We search for the biaxial strain in the (0001) plane that sets the mean nearest-neighbour distance of LaGa2 (P6/mmm) to 2.7279 Å within 0.0030 Å. Each run uses PBEsol in GPAW 26.7.0. Calculations are available only at -1.5, -0.75, 0, +0.75 and +1.5 %.

At 0 %, the first calculation yields 2.7549 Å. The current result is too high. It is known that stretching a crystal usually moves its atoms apart. This points to −0.75 %, which yields 2.7406 Å. We draw a straight line through the last two results. It reaches the target at about −1.42 %. At −1.5 %, the nearest option, we obtain 2.7263 Å. It matches 2.7279 Å within the tolerance. The search ends after three runs.